The mean nearest-neighbour distance of La2ScAlO6 (P4/mmm) depends on the pressure. We look for the setting that gives 2.068 Å, within 0.001 Å. Each run uses PBEsol in VASP 6.6.1. We can run the calculation only at 0, 1.5, 3 and 4.5 GPa.

At 3 GPa the calculation gives 2.058 Å.

Our current result is too low. Because pressure usually brings the atoms closer together, we choose 1.5 GPa next. That run gives 2.063 Å.

The last two runs give a linear estimate of about 0.0 GPa. We choose 0 GPa, the closest setting, and find 2.068 Å.

Target met: 0 GPa yields 2.068 Å. This takes three runs.